Here we search for the pressure that brings the band gap of GeO (Cmc2_1) to 1.71 eV, to within 0.01 eV. Each trial is a calculation with rev-vdW-DF2 in Quantum ESPRESSO 7.5. Only 0, 1, 2 and 4 GPa are available as settings for the runs, and any answer must be chosen from among them.

At 0 GPa, the starting point of the search, the result is 1.80 eV. Since the first run sat at the edge of the available settings and its value was too high, all remaining candidates lie on one side. Of these, 2 GPa comes next, and it gives 1.64 eV. The last two runs define a straight line that crosses the target at around 1.1 GPa. At 1 GPa, the closest setting to that, the result is 1.71 eV. The run at 1 GPa gives 1.71 eV, which meets the target, and the search ends here after three runs.